This search looks for the strain along [110] under uniaxial stress that brings the lattice thermal conductivity at 300 K of BaF2 (fluorite) to 5.00 W/(m K) within 0.09 W/(m K). All runs use PBEsol in Quantum ESPRESSO 7.5. Only the settings -1.5, 0, +1.5 and +3 % were available for the runs.

The search begins at 0 %, with a result of 6.48 W/(m K).

This is too high, and one run does not show which way to go, so a second run is made at +1.5 %. It gives 5.72 W/(m K).

Linear estimation from the last two runs gives about +2.9 %. At +3 %, the closest setting available, the result is 4.94 W/(m K).

That result lies close enough to 5.00 W/(m K), so no further run is needed.